# Which of the single layers comes closest to a target electron affinity?

Problem: among 10 single layers, find one with an electron affinity within 0.1 eV of 5.4 eV. Method: LDA, in GPAW with local orbitals, calculating one candidate after another. The atomic positions and cell shapes come from an earlier relaxation with PBE+D3(BJ).

We start from known values. The band gap of each candidate has been calculated before, and the table shows the results.

```
candidate	band gap (eV)
Hf2TiS6	0.431
As2Se3	1.524
WMoS4	1.805
AgSbBr4	1.120
Bi2Te3	1.022
ZrSeS	0.441
BiSbTe3	0.813
GaTe	1.448
HfS2	0.998
GaSe	1.880
```

Earlier calculations on single layers show that the electron affinity mostly decreases as the band gap increases. This rule, which we apply only to single layers, guides the choice.

1. Our first choice is AgSbBr4, which gives 4.8 eV.
2. The result is below the target. The next candidate should have a smaller band gap, so we take BiSbTe3 (0.813 eV) and obtain 4.3 eV.
3. The result for BiSbTe3 moved away from the target, against the rule of thumb. So the band gap is not all that counts, and we continue. We are below the target, so we move to Hf2TiS6, with a smaller band gap of 0.431 eV. Its result is 5.9 eV.
4. The linear estimate from the last two results is a band gap of about 0.550 eV. We take ZrSeS, whose band gap of 0.441 eV is nearest, and obtain 5.5 eV.

That matches the target of 5.4 eV, and the search is complete.